Target density for Zr2HfTiO8 (C222): scan of biaxial strain in the (001) plane

At which biaxial strain in the (001) plane does the density of Zr2HfTiO8 (C222) reach 5.475 g/cm³ within 0.006 g/cm³? Determined by calculations with PBEsol in VASP. The available settings are limited to 0, +1, +2 and +3 %.

Starting at 0 %, the result is 5.552 g/cm³. As stretching a crystal usually lowers its density, a value that is too high points to +1 %. That run gives 5.511 g/cm³. A straight line through the last two runs reaches the target at about +1.9 %. The nearest available setting, +2 %, gives 5.472 g/cm³. That matches 5.475 g/cm³ within tolerance, and the search stops here, after three runs.